Picking one of the crystals of space group Cm by its band gap

The task is to pick out, from 8 crystals of space group Cm, a crystal whose band gap is 1.603 eV within 0.060 eV. Each candidate is calculated in turn with PBE0@PBE, using GPAW. The relaxation of the structures was done separately, with PBEsol, before these calculations. The table below gives the known mean atomic mass of each candidate.

| candidate | mean atomic mass (u) |
|---|---|
| AlGa7As5P3 | 61 |
| Zn5CdTeSeS4 | 65 |
| Al2AsP | 40 |
| ZrHfSi2C4 | 47 |
| Si3Ge2 | 46 |
| Sn2P2IBr | 84 |
| Al2In3N5 | 47 |
| NaLaZr2O6 | 44 |

Among crystals of space group Cm, a higher mean atomic mass has mostly gone with a smaller band gap in earlier results. That helped decide which candidate to try.

Starting with Al2In3N5, the result was 2.369 eV.

Since the result is above the target, I moved to a higher mean atomic mass and took Zn5CdTeSeS4 (65 u), which gave 2.611 eV.

The result for Zn5CdTeSeS4 did not follow the rule of thumb and moved away from the target. The mean atomic mass is clearly not the only thing that matters, so I kept going. Since the result is above the target, I moved to a higher mean atomic mass and took Sn2P2IBr (84 u), which gave 1.547 eV.

Since that is close enough to 1.603 eV, this crystal is the one the search was meant to find, and the search ends after three runs.